In this exercise, the minimum optical phonon frequency of 12 crystals with the Heusler structure is calculated one candidate at a time, using MACE-MPA-0 in MACE 0.3.16, until one comes within 6 cm⁻¹ of 79 cm⁻¹.

The following table gives the mean nearest-neighbour distance for each candidate, as found in earlier calculations.

| candidate | mean nearest-neighbour distance (Å) |
|---|---|
| Al2CoRu | 2.5400 |
| NbAlOs2 | 2.6925 |
| Ni2AuGe | 2.6001 |
| Ni2AuPb | 2.7351 |
| LiAl2Ir | 2.6088 |
| V2FeMo | 2.5818 |
| Mg2AuAs | 2.9122 |
| AlCo2W | 2.5341 |
| VRuGe2 | 2.6416 |
| LiGa2Ir | 2.6277 |
| TiAlW2 | 2.7247 |
| Ni2AuSn | 2.6775 |

To guide the choice, we rely on earlier results for crystals with the Heusler structure: where the mean nearest-neighbour distance is larger, the minimum optical phonon frequency is mostly lower.

The search begins with Al2CoRu, for which the result is 220 cm⁻¹. The value lies above the target, and the next choice is therefore Ni2AuPb, with a larger mean nearest-neighbour distance of 2.7351 Å. Its result is 95 cm⁻¹. To bring the value down, we pick a crystal with a larger mean nearest-neighbour distance: Mg2AuAs, at 2.9122 Å. This gives 83 cm⁻¹. This crystal meets the requirement, so no further candidates need to be checked.